At which biaxial strain in the (100) plane does the density of AlIn2SbP2 (Imm2) come to 4.410 g/cm³, within 0.009 g/cm³? Calculations with PBE in VASP are used to answer this. Calculations are available only at the following settings: -0.75, 0, +0.75 and +1.5 %.

Starting at 0 %, the result is 4.438 g/cm³.

Because stretching a crystal usually lowers its density, a value that is too high points the search towards +0.75 %, where the result is 4.392 g/cm³.

Here the search finishes with no setting inside the tolerance. The results for 0 % and +0.75 %, which sit next to each other among the available settings, bracket the target of 4.410 g/cm³. The nearest result is that of +0.75 %, 4.392 g/cm³, and a linear estimate puts the target at about +0.46 %.